The question here: at what pressure does the lattice parameter b of SnSiO4 (P2_1) reach 4.509 Å, within 0.100 Å? We answer it with PBE calculations in VASP. Only the settings 0, 1.5, 3 and 4.5 GPa can actually be computed here.

The first run, at 0 GPa, gives 4.869 Å.

So far the result is too high. We know that pressure usually shortens the lattice parameters. That points us to 1.5 GPa, and this run gives 4.287 Å. No setting works here. The settings 0 GPa and 1.5 GPa are neighbours, and the target 4.509 Å falls between their results without either being close enough. The best we can do is 1.5 GPa, at 4.287 Å. Interpolating linearly, the target would be hit at about 0.9 GPa.